# Selection of a crystal from films with (110) faces that contain lead by its surface energy

We screen 8 films with (110) faces that contain lead for a surface energy of 1.4 J/m², allowing 0.1 J/m², with sequential PBEsol calculations in the unnamed plane-wave code.

We list the mean nearest-neighbour distance of all candidates, taken from earlier calculations, in the table below.

\begin{tabular}{lrrr}
\hline
candidate & crystal structure & film & mean nearest-neighbour distance (Å) \\
\hline
FeRu2Pb(110) & Heusler & 4.4 Å & 2.513 \\
CdPb4Te5(110) & I4/m & 14.2 Å & 2.991 \\
InPb4Te5(110) & I4/mmm & 6.4 Å & 2.994 \\
NaAuPb(110) & Fmmm & 4.9 Å & 2.848 \\
ZnPdRuPb(110) & P4mm & 11.4 Å & 2.640 \\
SnPb4Se5(110) & I4/mmm & 6.1 Å & 2.766 \\
Pb2SeS(110) & P4mm & 15.3 Å & 2.833 \\
PbS(110) & rock salt & 14.6 Å & 2.842 \\
\hline
\end{tabular}

The choice of candidates follows a trend seen in earlier results for films with (110) faces that contain lead. In these, a larger mean nearest-neighbour distance usually comes with a lower surface energy.

Our first calculation, for PbS(110), gives 0.5 J/m². A smaller mean nearest-neighbour distance should raise the result, so we calculate FeRu2Pb(110), with 2.513 Å, and find 1.4 J/m². With this result inside the tolerance, the search identifies this crystal and concludes after two runs.